Search over strain along [001] under uniaxial stress for a prescribed minimum direct gap of LaTiAlSnO6 (F-43m)

Objective: find the strain along [001] under uniaxial stress at which the minimum direct gap of LaTiAlSnO6 (F-43m) reaches 1.892 eV within 0.020 eV. Each run is a PBE calculation in CP2K. Atomic positions and cell parameters were taken from a preceding PBEsol relaxation. Runs are available only at the following settings: -3.6, -2.4, -1.2 and 0 %.

At -2.4 %, the calculated value is 2.002 eV. Result too high. To establish the direction, the next run is at 0 %: 2.214 eV.

From a linear estimate the target lies at about -3.6 %. At -3.6 %, the nearest available setting, the value is 1.903 eV. This is within the tolerance, and the search ends.